## Matching a desired volume per atom within a set of crystals of space group Cmmm

The question here is which of 10 crystals of space group Cmmm has a volume per atom of 12.0 Å³, to within 0.4 Å³. I calculated the volume per atom of the candidates one after another with MACE-MPA-0, using MACE.

I list below the mean atomic mass of each candidate, which is known in advance.

| candidate | mean atomic mass (u) |
|---|---|
| V3Ga | 55.64 |
| Mg7ZnSe8 | 54.21 |
| VW3Si8 | 68.93 |
| ScTi3N4 | 30.57 |
| TiTaSi2 | 71.25 |
| CoW7 | 168.23 |
| GaIn3Se4 | 91.26 |
| Mg3FeF8 | 23.40 |
| ScAsO4 | 30.65 |
| CoNi2Pd | 70.68 |

Earlier results for crystals of space group Cmmm show that those with a higher mean atomic mass mostly have a larger volume per atom. I used this trend to guide the choice of candidates.

The first candidate was GaIn3Se4, for which I obtained a volume per atom of 25.4 Å³. This is too high, so I turned to a crystal with a lower mean atomic mass: Mg3FeF8, whose mean atomic mass is 23.40 u. It gave 11.8 Å³. This matches the target of 12.0 Å³ within the tolerance, so the search ended here after two runs.